Target: a net spin moment per atom of 1.844 μB, within 0.070 μB. Candidates: 14 crystals of four elements. Method: PBEsol in FLEUR, one calculation at a time. The atomic positions and cells were relaxed with PBE before this step. Below is the density of states near the Fermi level for each candidate, taken from earlier calculations.

<table>
<tr><th>candidate</th><th>structure</th><th>DOS within 0.2 eV of the Fermi level (states/eV per atom)</th></tr>
<tr><td>MnCoNiPb</td><td>F-43m</td><td>0.86</td></tr>
<tr><td>Fe3CoNiPd</td><td>P4mm</td><td>1.12</td></tr>
<tr><td>MnFe4Ni3Pt2</td><td>P4mm</td><td>0.82</td></tr>
<tr><td>Mn2FeSiC</td><td>P4/mmm</td><td>0.83</td></tr>
<tr><td>Mn6GaInC2</td><td>P4/mmm</td><td>0.77</td></tr>
<tr><td>Fe4NiPd2Pt</td><td>C2/m</td><td>0.66</td></tr>
<tr><td>MnFe2Co2Ni</td><td>P4/mmm</td><td>0.95</td></tr>
<tr><td>Al4CoNi2Pt</td><td>I4/mmm</td><td>0.52</td></tr>
<tr><td>MnFeNiPt</td><td>Pmmm</td><td>1.09</td></tr>
<tr><td>TiFeNi3Pt3</td><td>P-4m2</td><td>0.54</td></tr>
<tr><td>K2FeAuH6</td><td>P4/mmm</td><td>0.53</td></tr>
<tr><td>Mn2CoCuGe2</td><td>P-6m2</td><td>0.72</td></tr>
<tr><td>MnFeCo3Ni3</td><td>P-4m2</td><td>1.14</td></tr>
<tr><td>K2FeAgH6</td><td>P4/mmm</td><td>0.48</td></tr>
</table>

Earlier results for crystals of four elements show a trend. Those with a higher density of states near the Fermi level mostly have a larger net spin moment per atom. This guides the choice. Start with Al4CoNi2Pt. Result: 0.107 μB. The result is below the target. So the next pick is MnFeNiPt, with a higher density of states near the Fermi level of 1.09 states/eV per atom. It gives 1.790 μB. The tolerance is met, so this is the crystal we wanted.